**Screening crystals that contain oxygen for a target density**

Target: a density of 6.44 g/cm³ within 0.20 g/cm³, among 11 crystals that contain oxygen. Each candidate is calculated in turn with PET-OMat-S in UPET. The table gives the mean atomic mass, already known, for every candidate.

```json
[
  {"candidate": "Hf2TiSiO8 (Cmm2)", "mean atomic mass (u)": 47},
  {"candidate": "FePO4 (Cmcm)", "mean atomic mass (u)": 25},
  {"candidate": "Ti2S3O (Amm2)", "mean atomic mass (u)": 35},
  {"candidate": "SrNiWPbO6 (F-43m)", "mean atomic mass (u)": 63},
  {"candidate": "K2ZrWO6 (P4/mmm)", "mean atomic mass (u)": 45},
  {"candidate": "La2LuAlO6 (C2/m)", "mean atomic mass (u)": 58},
  {"candidate": "Mg2SO (P4/mmm)", "mean atomic mass (u)": 24},
  {"candidate": "CuRh2O4 (spinel)", "mean atomic mass (u)": 48},
  {"candidate": "Hf3SnO8 (I-42m)", "mean atomic mass (u)": 65},
  {"candidate": "ZnSn2PbO6 (Cm)", "mean atomic mass (u)": 61},
  {"candidate": "AlGaRu4O8 (F-43m)", "mean atomic mass (u)": 45}
]
```

Earlier results for crystals that contain oxygen show that a higher mean atomic mass mostly goes with a higher density. This guides the choice among the candidates.

1. For ZnSn2PbO6, the first candidate, the density is 5.91 g/cm³.
2. The result is too low, so Hf3SnO8 follows, with a higher mean atomic mass of 65 u. It yields 9.47 g/cm³.
3. By a straight line through the last two results, the target lies at a mean atomic mass of about 62 u. SrNiWPbO6 (63 u) is nearest and yields 8.12 g/cm³.

Search ended without a match after three runs. From the results and the search rule, the wanted crystal should have a mean atomic mass between 61 u and 63 u, but no untried candidate falls in that range. Closest result: ZnSn2PbO6, at 5.91 g/cm³.